At what share of Ge replaced by Si does Ge3SnO8 (P2) reach a lattice parameter b of 5.36 Å, to within 0.01 Å? Calculations with PBEsol in VASP can settle this. The settings available are 0, 33.3, 66.7 and 100 %. No other values can be run.

Starting at 66.7 %, the run gives 5.28 Å. Too low, but a single run doesn't show the trend. A second run at 100 % gives 5.21 Å.

A linear estimate from the last two runs says about 29 %. So the next run is at 33.3 %, the nearest available, giving 5.36 Å. That is within the tolerance, so the search stops here.

Here is the full list of runs, in the order I ran them:

\begin{tabular}{lr}
\hline
share replaced (\%) & b (Å) \\
\hline
66.7 & 5.28 \\
100 & 5.21 \\
33.3 & 5.36 \\
\hline
\end{tabular}